The target is a product of resistivity and mean free path of 5.05 ×10⁻¹⁶ Ω m², within 0.20 ×10⁻¹⁶ Ω m², among 11 crystals with the fcc structure. Each candidate's product of resistivity and mean free path is calculated in turn with LDA in VASP. For each candidate, the volume per atom is known from previous calculations:

```
candidate	volume per atom (Å³)
Pt	14.9
Ti	16.0
Rh	13.3
Au	16.7
Li	19.2
Ag	16.0
Cu	11.0
Ni	10.0
Al	15.9
Co	10.0
Ir	14.0
```

In earlier results for crystals with the fcc structure, the product of resistivity and mean free path was mostly larger where the volume per atom was larger. I took this as the guide for the search.

The search begins with Li, whose product of resistivity and mean free path is 9.13 ×10⁻¹⁶ Ω m². Too high. I moved to a smaller volume per atom with Rh (13.3 Å³), which gives 3.18 ×10⁻¹⁶ Ω m². A straight line through the last two results puts the target at a volume per atom of about 15.2 Å³. Of those left, Pt comes nearest (14.9 Å³), and it gives 3.41 ×10⁻¹⁶ Ω m². The value is too low, so a larger volume per atom is needed. Au, at 16.7 Å³, gives 8.24 ×10⁻¹⁶ Ω m². The linear estimate from the last two results is a volume per atom of about 15.5 Å³. The closest remaining candidate is Al, at 15.9 Å³, giving 4.95 ×10⁻¹⁶ Ω m². So this crystal is the one that was wanted, and no further candidates need to be checked.